The target is a mean nearest-neighbour distance of 2.5187 Å for Cd5HgS6 (P3m1), within 0.0004 Å. We calculate with Stillinger-Weber in LAMMPS 22 Jul 2025 to locate the shear strain between [0001] and [11-20] that gives it. Runs are available at 0, +1.12, +2.25 and +3.38 % and at no other setting.

A first calculation at 0 % gives 2.5271 Å. With the first run at an end setting already too high, the search continues in the one direction left open. It tries +1.12 % and obtains 2.5247 Å. From the last two runs, a linear estimate puts the target at about +3.9 %. The run at +3.38 %, the nearest available setting, returns 2.5187 Å. This falls inside the tolerance, and no further run is needed.